Our aim is a Debye temperature of 175.2 K for In2Au (antifluorite), within 0.4 K. The setting to vary is the pressure, and each run is a PBEsol calculation in VASP 6.6.1. Runs can be done at 0, 1, 2, 3 and 4 GPa, but not at any setting in between or beyond.

A first calculation at 0 GPa yields 173.1 K. The first run used the setting at one end of the range, and its value came out too low. That leaves only settings on one side, so the next run uses 2 GPa. It gives 177.4 K. A straight line through the last two runs reaches the target at about 1.0 GPa. The nearest available setting is 1 GPa, which gives 175.4 K. That meets the target of 175.2 K. The search is complete after three runs.